**The maximum zone-centre phonon frequency without LO shift as a criterion for choosing among crystals of four elements**

The task is to find a crystal with a maximum zone-centre phonon frequency without LO shift of 357 cm⁻¹, within 20 cm⁻¹, among 13 crystals of four elements. Each candidate is calculated separately with PET-MAD-S 1.6 in UPET. The table below lists the volume per atom of each candidate, as known from earlier calculations.

```
candidate    structure  volume per atom (Å³)
BeAg2GeS4        I-42m                 19.76
La2SbClF2         P4mm                 22.23
Ga2InAsP2         Imm2                 22.81
Zr4HfNbN6           Cm                 11.86
GaIn5Sb3As3         Cm                 30.52
Na2PbClF6        Fm-3m                 21.16
BeCdSeS           Pmm2                 20.77
Al5GaP2N4         P3m1                 13.24
Cd4Pb4SeS7          Cm                 29.06
Al2In4PN5         P3m1                 15.05
ZnHg3Te3Se         R3m                 32.21
BaPd2GeP          P4mm                 20.34
Cd2HgSeS2           Cm                 26.75
```

Among crystals of four elements, a larger volume per atom has in earlier results mostly gone together with a lower maximum zone-centre phonon frequency without LO shift. The search draws on this tendency.

We begin with GaIn5Sb3As3, which gives 225 cm⁻¹. The next candidate, Cd2HgSeS2, has a smaller volume per atom of 26.75 Å³, since the last result was too low. It gives 279 cm⁻¹. The last two results define a straight line. It reaches the target at a volume per atom of roughly 21.30 Å³, so Na2PbClF6, at 21.16 Å³, is next. Its value is 490 cm⁻¹. A straight line through the last two results puts the target at a volume per atom of about 24.68 Å³. Among the remaining candidates, Ga2InAsP2 comes nearest with 22.81 Å³, and it gives 349 cm⁻¹. This meets the target of 357 cm⁻¹ within the tolerance. The crystal sought has been found after four runs.